The aim was a minimum direct gap of 1.113 eV for ZnSiO3 (Cm), with a tolerance of 0.002 eV, reached by varying the strain along [001] under uniaxial stress. All runs were done in the unnamed plane-wave code at the PBEsol level. Runs were available for -2, -1, 0, +1 and +2 %, and only for these.

Starting at 0 %, the calculation returned 1.093 eV. Too low so far. The direction could not be told from one run, so a run at -1 % was added, which gave 1.064 eV.

From the last two runs, a linear estimate placed the target near +0.7 %. Since +1 % was the closest available setting, it was used, giving 1.108 eV. A further step in the same direction, to +2 %, gave 1.114 eV. This lay close enough to 1.113 eV, and the search was ended after four runs.